The question addressed here is which of 9 crystals that contain silicon has a Debye temperature of 577 K, within 10 K. The Debye temperature is calculated with PBEsol in the unnamed code for one candidate at a time.

Each candidate's mean atomic mass is available beforehand and is given in the following table.

| candidate | structure | mean atomic mass (u) |
|---|---|---|
| Ti2RuSi2 | P4/mbm | 50.6 |
| VW2Si6 | Fmmm | 65.2 |
| Sc2TiSiO7 | Cm | 25.3 |
| Si9Ge2Sn | Cm | 43.1 |
| TaNiSi | half-Heusler | 89.2 |
| Ti2PtSi2 | P4/mbm | 69.4 |
| Fe2Si3Ge | I4mm | 44.8 |
| MnAl2Si | P6_3/mmc | 34.2 |
| Pd4SiGe | P4/mmm | 87.7 |

Among crystals that contain silicon, a higher mean atomic mass has mostly gone together with a lower Debye temperature in earlier results, which provides a guide for the search.

For the first candidate, MnAl2Si, the result is 638 K.

With the value too high, the next choice is Fe2Si3Ge, which has a higher mean atomic mass of 44.8 u and gives 642 K.

Against the rule of thumb, Fe2Si3Ge takes the value further from the target, so the mean atomic mass evidently does not decide the outcome on its own. The search goes on from here. With the value too high, the next choice is Ti2RuSi2, which has a higher mean atomic mass of 50.6 u and gives 582 K.

The search therefore ends with this crystal, which matches the target of 577 K after three runs.